A wanted mean nearest-neighbour distance sought among crystals of three elements

Which of 13 crystals of three elements has a mean nearest-neighbour distance of 2.00 Å, within 0.03 Å, is determined with r2SCAN in the unnamed code, the mean nearest-neighbour distance being calculated for one candidate at a time. Known values of the mean atomic mass are given for all candidates in the following table.

\begin{tabular}{lrr}
\hline
candidate & structure & mean atomic mass (u) \\
\hline
RbKSr6 & P-6m2 & 81.29 \\
NiIrSi2 & Pmn2\_1 & 76.77 \\
TeSeO6 & R-3 & 37.82 \\
LiYTe2 & R3m & 87.76 \\
CaZn3O4 & R3m & 37.53 \\
Zn2InN & R-3m & 64.90 \\
HfSn3O8 & C2/m & 55.22 \\
CaNi2Ge2 & I4/mmm & 60.54 \\
Mn3AlIr4 & Im-3m & 120.08 \\
Ta2GaMo & Heusler & 131.89 \\
Hf2Al3Ir & R-3m & 105.02 \\
HfW2N & Cmmm & 140.04 \\
MgFeF4 & Cmmm & 26.02 \\
\hline
\end{tabular}

Among crystals of three elements, a larger mean nearest-neighbour distance is mostly seen where the mean atomic mass is higher, according to earlier results. This guides the selection.

RbKSr6 is calculated first and yields 4.35 Å. As the value is too high, MgFeF4 is calculated next, its mean atomic mass being lower at 26.02 u. The result is 1.99 Å. The target is met by this crystal, so no further candidates are examined.